One of 11 crystals of space group Cm is wanted with a density of 5.95 g/cm³, within 0.10 g/cm³. Candidates are calculated one at a time with PBEsol, using VASP. The mean atomic mass of all candidates is already available and is shown below.

| candidate | mean atomic mass (u) |
|---|---|
| Si11Ge | 31.80 |
| Ta2Nb2AsP3 | 89.44 |
| Cs6ZnSnSe6 | 103.96 |
| AlInB2N4 | 27.43 |
| ZnCd2HgSe4 | 100.83 |
| Al2Ga4SbP5 | 50.79 |
| ZnGe2SnN4 | 48.17 |
| Al2Ga3InAs4N2 | 58.80 |
| Zn3HgTe2S2 | 89.51 |
| Zn3CdTe2SeS | 84.35 |
| Ge2Bi2Se5 | 106.45 |

The choice is guided by a trend seen in earlier results for crystals of space group Cm: those with a higher mean atomic mass mostly have a higher density as well.

To start with, Al2Ga4SbP5 is calculated and gives 3.92 g/cm³.

Being too low, the result points towards a higher mean atomic mass, so Zn3CdTe2SeS is tried next. Its mean atomic mass is 84.35 u, and it yields 5.47 g/cm³.

Following a straight line through the last two points leads to a mean atomic mass of about 94.74 u. The best match left is Zn3HgTe2S2, with 89.51 u, and the calculation returns 5.95 g/cm³.

That falls inside the tolerance, so this is the crystal the search set out to find.